**Adjusting the shear modulus of Mg2SiGeN4 (Pc) by varying the share of Mg replaced by Zn**

A search was made for the share of Mg replaced by Zn at which the shear modulus of Mg2SiGeN4 (Pc) equals 100.90 GPa to within 0.60 GPa, using PET-MAD-S 1.6+D3(BJ) as implemented in UPET. Calculations are available only at 0, 25, 50, 75 and 100 %, so the search is confined to these settings.

The first calculation, at 100 %, gives 112.42 GPa.

With the first run placed at one end of the range of settings and its result too high, the remaining candidates all lay on one side, and the following run, at 50 %, gave 107.41 GPa.

The last step went in the right direction but not far enough, so the next calculation is made further on, at 25 %. It gives 104.03 GPa.

A linear estimate based on the two most recent runs places the target near 2 %, so the next calculation is made at 0 %, the closest available setting. It yields 100.87 GPa.

This lies within the tolerance, and the search ended there.

In the table below, the runs described above appear in the sequence in which they were performed.

```
share replaced (%)  shear modulus (GPa)
100                              112.42
50                               107.41
25                               104.03
0                                100.87
```